Take MgO (rock salt). Which thickness of a film with (110) faces gives it a band gap of 3.674 eV, to within 0.006 eV? We'll find out by running HSE06@PBE in GPAW. One thing to know: the crystal structures came from an earlier relaxation with PBEsol. The choices are 6, 8.9, 11.9 and 14.9 Å. Those are the only settings we can run.

At 6 Å, the result is 3.604 eV. That's our starting point.
Too low at the extreme setting. So we can drop that end and look only the other way. 11.9 Å is next. The result is 3.716 eV.
We know it's between 6 Å and 11.9 Å. Try 8.9 Å. That gives 3.670 eV.
Close enough to 3.674 eV. We can stop.